## Data on CoCl2 (single layer): biaxial strain in its plane and the resulting film height

This section records a search for the biaxial strain in its plane that brings the film height of CoCl2 (single layer) to 2.57 Å, with a tolerance of 0.01 Å. All runs use r2SCAN in the unnamed code. Calculations are available only at the following settings: 0, +1.2, +2.4 and +3.6 %.

The first setting tried is 0 %, and the value there is 2.64 Å. With the first value too high at an end of the available range, all remaining settings lie on one side of it. Next comes +2.4 %, at which the result is 2.57 Å. This is within the tolerance, and the search ends after two runs.